Locating a prescribed minimum direct gap among crystals that contain lead

Target: a minimum direct gap of 0.65 eV within 0.06 eV. Candidates: 15 crystals that contain lead. Calculations: PW91, PySCF 2.15.1, one at a time. Before these calculations, the structures had been relaxed with PBE. Known in advance, the mean atomic mass of every candidate:

```
candidate,structure,mean atomic mass (u)
Pb4SeS3,R-3m,125.49
CaPbS2,P4/mmm,77.85
Pb5Te4S,I4/mmm,157.85
Pb6Te3Se2S,C2/m,151.33
SiGePb2C4,P3m1,70.39
HfPbO3,cubic perovskite,86.74
TiSnPb2O6,P4/mmm,67.70
Ti2SnPbO6,P4/mmm,51.76
CaPbSe2,P4/mmm,101.31
CaPbTe2,P4/mmm,125.62
Pb5Te4Se,I4/mmm,162.54
SnPbO3,cubic perovskite,74.78
SnPbTe2,P4/mmm,145.28
PbTiO3,cubic perovskite,60.61
TlPbI3,cubic perovskite,158.46
```

Earlier results for crystals that contain lead show that those with a higher mean atomic mass mostly have a smaller minimum direct gap. This guides the choice among the candidates. First candidate: TiSnPb2O6, with a minimum direct gap of 1.72 eV. Too high, so a crystal with a higher mean atomic mass is next: CaPbTe2, with mean atomic mass 125.62 u. It gives 1.06 eV. Estimate (straight line, last two results): mean atomic mass of 161.60 u. Remaining candidate closest to it: Pb5Te4Se, 162.54 u. Result: 0.48 eV. A straight line through the last two results puts the target at a mean atomic mass of about 151.72 u. Nearest among those left: Pb6Te3Se2S (151.33 u), which gives 0.64 eV. The result matches the target 0.65 eV, so this is the crystal looked for. The search stops after four runs.